This section looks for a formation energy of -0.7489 eV/atom among 9 crystals that contain aluminium, with a tolerance of 0.0400 eV/atom. Calculations use HSE06 in VASP and are done one by one. Earlier calculations give the mean nearest-neighbour distance for each candidate. These values are listed below.

| candidate | mean nearest-neighbour distance (Å) |
|---|---|
| Nb6AlGa (Pm-3) | 2.62 |
| Li2AlGaTe4 (Pc) | 2.66 |
| AlCuS2 (R-3m) | 2.22 |
| YScAlInN4 (P2/m) | 2.20 |
| YAlO3 (cubic perovskite) | 1.99 |
| Na2AlGaTe4 (Pc) | 2.74 |
| Al3InAg4Se8 (C2) | 2.48 |
| AlGaSe2 (I4/mcm) | 2.58 |
| AlIn3O4 (Amm2) | 2.01 |

Earlier data on crystals that contain aluminium show a trend. A larger mean nearest-neighbour distance mostly comes with a higher formation energy. AlIn3O4 is calculated first. The formation energy is -1.6887 eV/atom. Too low. Next is AlCuS2, whose mean nearest-neighbour distance is larger at 2.22 Å. The result is -0.8638 eV/atom. The value is below the target, so we pick a larger mean nearest-neighbour distance. Al3InAg4Se8 has 2.48 Å and gives -0.7175 eV/atom. That is within the tolerance, so this crystal is the one sought. The search took three runs.